Goal: find the pressure that brings the density of FeS2 (Pa-3) to 5.06 g/cm³ within 0.01 g/cm³, using r2SCAN calculations in the unnamed code. Only the following settings can be run: -2, -1, 0, 2.1, 4.5, 9, 15, 22.5 and 30 GPa.

A first calculation at 22.5 GPa yields 5.64 g/cm³. The value so far is too high. Since pressure raises the density, I moved to 9 GPa, which gave 5.32 g/cm³. A straight line through the last two runs reaches the target at about -2.0 GPa. The nearest available setting is -2 GPa, which gives 4.99 g/cm³. A linear estimate from the last two points puts the target near 0.3 GPa. I ran the closest setting, 0 GPa, and got 5.05 g/cm³. That is within tolerance, so I stopped there.

For reference, I have collected all runs in the table that follows, in the order in which they were made.

| pressure (GPa) | density (g/cm³) |
|---|---|
| 22.5 | 5.64 |
| 9 | 5.32 |
| -2 | 4.99 |
| 0 | 5.05 |